Biaxial strain in the (001) plane as a control on the volume per atom of CoRuSi2 (P2_1)

Using PBEsol in VASP 6.6.1, the biaxial strain in the (001) plane is varied until the volume per atom of CoRuSi2 (P2_1) lies within 0.02 Å³ of 11.64 Å³. Only the settings -3, -2, -1 and 0 % were available for the runs.

A first run is made at 0 % and gives 11.87 Å³. The value so far is too high. Since stretching a crystal usually gives it more volume, the next setting is -2 %, which gives 11.64 Å³. With this value inside the tolerance, the search stops after two runs.